Finding the biaxial strain in the (110) plane that gives InAgS2 (I-42d) the maximum zone-centre phonon frequency without LO shift I want

To find the biaxial strain in the (110) plane at which InAgS2 (I-42d) has a maximum zone-centre phonon frequency without LO shift of 307.1 cm⁻¹ (within 0.6 cm⁻¹), I ran a series of SevenNet-l3i5 calculations with SevenNet 0.13.0. We can run the calculation at -3, -2, -1 and 0 % and at no other setting.

Starting at -1 %, the calculation yields 299.9 cm⁻¹. That is lower than wanted. To find out in which direction to move, a second run was done at 0 %, with the result 295.4 cm⁻¹. A straight line through the last two runs reaches the target at about -2.6 %. The nearest available setting is -3 %, which gives 307.2 cm⁻¹. This is close enough to the target of 307.1 cm⁻¹, and the search ends after three runs.